At which strain along [010] under uniaxial stress does the band gap of BaTiO3 (Amm2) come to 2.378 eV, to within 0.020 eV? Calculations with PBE in GPAW are used to find out. Calculations are available only at the following settings: -1.5, 0, +1.5 and +3 %.

The search starts at 0 %, with a result of 2.330 eV. The result falls short of the target. A second run at -1.5 %, needed to establish the direction, yields 2.237 eV. The result moved away from the target. A run on the opposite side, at +1.5 %, yields 2.425 eV. The search ends without a match. Between the adjacent settings 0 % and +1.5 % the result crosses the target of 2.378 eV, yet both results lie outside the tolerance. Best result: 2.425 eV, at +1.5 %. Estimated setting for 2.378 eV by linear interpolation: about +0.8 %.